**Tuning the density of states near the Fermi level of AlMoB (Cmcm) through the thickness of a film with (001) faces**

The aim of this part of the work was to locate the thickness of a film with (001) faces for which the density of states near the Fermi level of AlMoB (Cmcm) equals 0.681 states/eV per atom within a tolerance of 0.010 states/eV per atom. The calculations were carried out with PBE in VASP. All calculations were performed on structures that had previously been relaxed with PBEsol. Since runs are possible only at 6.2, 7.7, 9.3 and 10.8 Å, the answer is restricted to these values.

The first calculation, at 7.7 Å, gives 0.501 states/eV per atom. This value is too low, and since a single run does not show in which direction to proceed, a second calculation was performed at 6.2 Å, giving 0.676 states/eV per atom. This value lies within the tolerance, so the search was complete after two runs.